This section seeks the pressure that brings the change in volume per atom of SnPb3S4 (Cmmm) to -7.2 % within 0.3 %, using a series of PET-OMat-S calculations in UPET 0.3.1. The set of settings at which calculations were possible is limited to 1.5, 3, 4.5 and 6 GPa.

The search begins at 1.5 GPa, where the value obtained is -2.6 %.

A value that is too high at an extreme setting leaves only one direction open. Accordingly, 3 GPa was examined next, and it gave -4.9 %.

Drawing a straight line through the two most recent results suggests about 4.5 GPa. The run is therefore made at 4.5 GPa, the nearest available setting, and yields -7.2 %.

The result is therefore within the tolerance, and the search concludes.